The question for AlGa2P3 (Cc) is this: at which share of P replaced by As does its band gap come to 1.43 eV, within 0.02 eV? Calculations with PBEsol in VASP will tell us. In answering this, we are restricted to the settings at which a run can be made, namely 0, 16.7, 50, 83.3 and 100 %.

We begin at 0 %, where the calculation yields 1.48 eV.

A value that is too high at an end of the range tells us which way to go, since settings exist on one side only. The next step is 16.7 %, and this run gives 1.43 eV. That falls within the tolerance, so no further runs are needed, and the search is complete after two runs.